We look for the crystal among 8 crystals that contain antimony whose minimum direct gap is 1.031 eV, within 0.030 eV, and calculate the minimum direct gap of one candidate at a time with PBEsol+D3 in GPAW 26.7.0. The crystal structures rest on a relaxation with r2SCAN+D3(BJ), carried out before the present calculations.

The table below lists the mean atomic mass of each candidate, which is already known.

```
candidate          mean atomic mass (u)
Bi3SbTe6 (Cm)                     151.4
AgSbP2Se6 (C2)                     76.5
BiSbTeSe2 (R3m)                   123.3
AuSbP2Se6 (C2)                     85.5
SbI3 (R-3)                        125.6
CuSbP2Se6 (C2)                     72.1
Bi2Sb2Te5Se (R3m)                 137.8
Bi3SbTe6 (Pm)                     151.4
```

The choice follows a trend from earlier results for crystals that contain antimony: those with a higher mean atomic mass mostly have a smaller minimum direct gap.

1. A calculation for Bi3SbTe6 (Pm), the first candidate, yields 0.296 eV.
2. The result falls short of the target. We turn to a crystal with a lower mean atomic mass, BiSbTeSe2 with 123.3 u, and obtain 0.512 eV.
3. That is too low, so the next candidate has a lower mean atomic mass: AgSbP2Se6, at 76.5 u. It gives 1.047 eV.

With this result, the search has found the crystal it looks for.